**Adjusting thickness of a hydrogen-capped film with (110) faces to reach a chosen electron affinity in SiGe (zinc blende)**

Goal: an electron affinity of 3.489 eV (within 0.030 eV) for SiGe (zinc blende), to be reached by adjusting the thickness of a hydrogen-capped film with (110) faces. All runs used PBEsol in GPAW. Runs were possible only at 3.9, 5.9, 7.9 and 9.8 Å.

Started at 7.9 Å. Result: 3.412 eV.

Since the value was too low and one run gave no direction, the next run was placed at 3.9 Å. Result: 2.888 eV.

The last step went the wrong way, so the next run was at 9.8 Å, on the other side. It gave 3.508 eV.

The search ended here, since the result was inside the tolerance. Total: three runs.